For HfSiS (P4/nmm), the aim is a longitudinal speed of sound of 5.58 km/s, within 0.03 km/s. The question is what share of Si replaced by Ge gets there, and PBEsol calculations in VASP 6.6.1 answer it. The search is confined to 0, 25, 50, 75 and 100 %, as these are the only settings at which runs can be made.

At 0 %, the starting point, the result is 5.93 km/s.
With the first run at a limit of the range and its value too high, the remaining candidates all lie on one side. Trying 25 % next gives 5.75 km/s.
Drawing a straight line through the last two results points to roughly 49 %. The closest setting on offer, 50 %, yields 5.60 km/s.
That is within the tolerance, so the search ends after three runs.